The question is which of 15 crystals of space group Pm-3m that contain nitrogen has a lattice parameter a of 4.371 Å, within 0.030 Å. I calculated the lattice parameter a with PET-MAD-S 1.6 in UPET 0.3.1, one candidate at a time. Known mean atomic mass for all candidates:

\begin{tabular}{lr}
\hline
candidate & mean atomic mass (u) \\
\hline
Ti3InN4 & 39.3 \\
AlIn3N4 & 53.4 \\
Ca3NF3 & 27.3 \\
Zr4BN3 & 52.2 \\
ZrNb3N4 & 53.2 \\
Hg3NF3 & 96.1 \\
Be3NF3 & 14.0 \\
Sr3SbN & 79.7 \\
Mg3GaN & 31.3 \\
Ti4BN3 & 30.5 \\
Mg3NF3 & 20.6 \\
Hf3CdN4 & 88.0 \\
ScAl3N4 & 22.7 \\
Al3InN4 & 31.5 \\
TiNb3N4 & 47.8 \\
\hline
\end{tabular}

Looking at earlier results for crystals of space group Pm-3m that contain nitrogen, those with a higher mean atomic mass tend to have a larger lattice parameter a. I used that to pick candidates.

First up: Ti4BN3, with a lattice parameter a of 4.302 Å. Since the result is below the target, I picked a crystal with a higher mean atomic mass, Al3InN4 with 31.5 u, and got 4.238 Å. Al3InN4 went in the opposite direction to what the mean atomic mass suggested, so the mean atomic mass is only a rough guide. Since the result is below the target, I picked a crystal with a higher mean atomic mass, Ti3InN4 with 39.3 u, and got 4.360 Å. This one meets the target of 4.371 Å, so the search ends here after three runs.